This search goes through 11 crystals that contain calcium one at a time, calculating the band gap with PBE in SIESTA, until one reaches 3.3 eV within 0.2 eV.

The formation energy of each candidate is known from earlier calculations:

| candidate | structure | formation energy (eV/atom) |
|---|---|---|
| CaGa2GeTe | P6_3mc | -0.492 |
| CaLuAl4Ge4 | P2/m | -0.383 |
| Ca2LiGe | F-43m | -0.216 |
| CaLiSiHO4 | P2_1 | -2.554 |
| CaZr2PbO6 | Amm2 | -2.938 |
| Ca2Li2Mg2O5 | P-3m1 | -2.562 |
| CaMg2P2O8 | R3m | -2.471 |
| Ba2Ca2LiMg3Zn4 | Pm | -0.117 |
| CaZnO2 | P-4m2 | -2.158 |
| CaAgOF | P4/nmm | -2.056 |
| SrCaCd2O4 | P4/mmm | -1.818 |

For crystals that contain calcium, earlier data show a smaller band gap mostly accompanying a higher formation energy. That trend informs which candidate comes next.

The calculation for CaGa2GeTe, the first candidate, gives 0.0 eV. Too low. Moving to a lower formation energy, we try CaZnO2 (-2.158 eV/atom), which gives 1.9 eV. Below target, hence a candidate with a lower formation energy: CaZr2PbO6, with -2.938 eV/atom, giving 3.2 eV. This crystal is the one sought, and the search ends.